At which pressure does the lattice parameter a of LaAl2BiO6 (P4_2/mcm) reach 5.257 Å, within 0.006 Å? This section answers the question with r2SCAN calculations in the unnamed code. The runs can only be made at the following settings: 0, 4, 8, 12 and 16 GPa.

As a starting point, we take 0 GPa. The result is 5.325 Å.
We know that pressure usually shortens the lattice parameters. With the current value too high, this points to 4 GPa as the next setting, which gives 5.291 Å.
A straight line through the last two runs reaches the target at about 8.0 GPa. The nearest available setting is 8 GPa, which gives 5.260 Å.
Since this is close enough to 5.257 Å, the search is complete.